This search goes through 13 crystals that contain magnesium looking for an effective electron mass of 0.223 mₑ, within 0.010 mₑ. We run PBEsol in the unnamed code on one candidate at a time.

From previous calculations we know the minimum direct gap for every candidate. Here they are:

```
candidate           minimum direct gap (eV)
SrMgO2 (P4/mmm)                        1.96
CaMg2Bi2 (P-3m1)                       0.51
Mg5Cd2O7 (C2/m)                        2.40
Li4Mg2SiGeO8 (Pm)                      4.26
MgCd2HgSe4 (I-42m)                     0.60
MgAg2SnS4 (I-42m)                      0.42
MgZnHgTe3 (Imm2)                       0.67
MgGa2GeN4 (I-4)                        1.94
MgGeN2 (I-42d)                         2.57
Mg2AlAuTe4 (I-42m)                     1.15
Mg2ZnHg3O6 (C2/m)                      1.70
CaMg2ZnCd2S6 (Cm)                      2.07
Mg6ZnO7 (R-3m)                         3.48
```

For crystals that contain magnesium, past results suggest that a larger effective electron mass usually comes with a larger minimum direct gap. We pick candidates with that in mind. The first candidate is MgZnHgTe3, and it gives 0.067 mₑ. The value is too low, so we went for MgGa2GeN4, which has a larger minimum direct gap of 1.94 eV. It gives 0.186 mₑ. A linear estimate from the last two results points to a minimum direct gap near 2.33 eV. The nearest remaining candidate is Mg5Cd2O7 (2.40 eV), which gives 0.272 mₑ. From the last two points, a straight line suggests a minimum direct gap of about 2.14 eV. We picked CaMg2ZnCd2S6, the closest remaining candidate at 2.07 eV, and got 0.214 mₑ. With that, we have found the crystal we wanted, and no further candidates need checking.